A crystal with a chosen transverse speed of sound among crystals that contain nitrogen

Candidates from a set of 10 crystals that contain nitrogen are calculated one at a time with r2SCAN+rVV10 in the unnamed plane-wave code, until one shows a transverse speed of sound of 5.483 km/s within 0.100 km/s.

The following table gives the volume per atom of each candidate as obtained in earlier calculations.

| candidate | volume per atom (Å³) |
|---|---|
| Ba2SiN2Cl2 (C2/m) | 25.8 |
| HfN (rock salt) | 11.5 |
| Sc3GaN4 (Pmmm) | 10.9 |
| ScN (rock salt) | 11.3 |
| YScInN3 (P3m1) | 12.8 |
| YSc2N3 (P-3m1) | 12.4 |
| Ti2CN (P4/mmm) | 9.7 |
| YGa2N3 (P-3m1) | 11.0 |
| GaAlN2 (P-4m2) | 10.8 |
| YIn2N3 (P-3m1) | 13.2 |

Earlier results for crystals that contain nitrogen show that those with a larger volume per atom mostly have a lower transverse speed of sound, and this trend guides the choice among the candidates.

1. The search begins with YIn2N3, which yields 3.637 km/s.
2. To bring the value up, we select Ti2CN, whose volume per atom of 9.7 Å³ is smaller, and obtain 6.418 km/s.
3. The straight line through the last two results meets the target at a volume per atom of about 10.9 Å³, so Sc3GaN4, with 10.9 Å³, comes next. It gives 5.471 km/s.

This crystal therefore matches the target of 5.483 km/s, and the search stops after three runs.